This section determines, by PET-OMat-S calculations in UPET 0.3.1, the shear strain between [001] and [100] that brings the mean nearest-neighbour distance of BaLaCuBO5 (P4bm) to 1.868 Å with a tolerance of 0.001 Å. The set of permitted settings is limited to 0, +1.5, +3 and +4.5 %, and any run must use one of these.

Run one is made at +3 % and gives 1.865 Å. The value is too low. With only one point there is no indication of direction, so a second run follows at 0 %, giving 1.871 Å. The last two points, joined by a straight line, meet the target at around +1.5 %. Taking the nearest available setting, +1.5 %, the result is 1.868 Å. This is within tolerance of the target, so the search ends here.